Our goal is a crystal with a mean nearest-neighbour distance of 2.802 Å, within 0.009 Å, among 13 crystals that contain oxygen. With PBEsol in VASP 6.6.1, we calculate one candidate at a time until we find one. Below you find the mean atomic mass of each candidate, taken as known before the search starts.

\begin{tabular}{lr}
\hline
candidate & mean atomic mass (u) \\
\hline
ScAl3Ga4O12 (R3) & 30 \\
SrEuTi2O6 (Fm-3m) & 43 \\
HfTiCd2O6 (R3) & 55 \\
LuNbO4 (P2\_1) & 55 \\
Mg3SeO6 (R-3) & 25 \\
LiAlSn2O6 (Pmm2) & 37 \\
HfO2 (I4/m) & 70 \\
Ba2CaPbO (P4/mmm) & 108 \\
LiAsO3 (R-3) & 26 \\
Mg5CdO6 (P4/mmm) & 27 \\
MgGeO2 (Pmn2\_1) & 32 \\
YScGa2O6 (P2\_1/c) & 37 \\
Zn4AlInO7 (P6\_3/mmc) & 40 \\
\hline
\end{tabular}

Among crystals that contain oxygen, earlier results show that the mean nearest-neighbour distance is mostly larger when the mean atomic mass is higher, which gives us a sensible order in which to test the candidates. We start with Zn4AlInO7, whose mean nearest-neighbour distance comes out as 1.955 Å. Too low. A crystal with a higher mean atomic mass should bring us closer, so we try Ba2CaPbO with 108 u, which gives 2.803 Å. The search among the crystals is complete, since this one meets the target of 2.802 Å.